Goal: find one of 10 crystals that contain molybdenum with a formation energy of -0.6799 eV/atom, within 0.0400 eV/atom. Candidates are calculated one by one with PBE in VASP. Below is the mean nearest-neighbour distance for each candidate. These values come from earlier calculations.

| candidate | structure | mean nearest-neighbour distance (Å) |
|---|---|---|
| TaNbMoP3 | R3 | 2.51 |
| VCo2MoSi2 | Fmm2 | 2.36 |
| Ti2Mo2CN | I-4m2 | 2.03 |
| NiMoSi | half-Heusler | 2.43 |
| MoSb2 | Pnnm | 2.72 |
| W5Mo3 | P2 | 2.75 |
| Ti2NbMoN4 | P3m1 | 2.15 |
| AlMo3 | Pm-3n | 2.56 |
| V3Al2Mo3 | Pmm2 | 2.62 |
| AlCo6Mo | P4/mmm | 2.50 |

The choice follows a trend seen in earlier results for crystals that contain molybdenum. When the mean nearest-neighbour distance is larger, the formation energy is mostly higher too.

1. The search begins with TaNbMoP3, which gives -0.8732 eV/atom.
2. Below the target, so we move to a larger mean nearest-neighbour distance. V3Al2Mo3 has 2.62 Å and gives -0.1236 eV/atom.
3. The last two results give a linear estimate: a mean nearest-neighbour distance of about 2.54 Å. Of the candidates left, AlMo3 is closest, at 2.56 Å. It gives -0.2415 eV/atom.

After three runs, the search stopped without a hit. The expected range for the mean nearest-neighbour distance is 2.51 Å to 2.56 Å. This follows from the results and the rule used to pick candidates. No untried candidate is inside this range. The best result was -0.8732 eV/atom, for TaNbMoP3.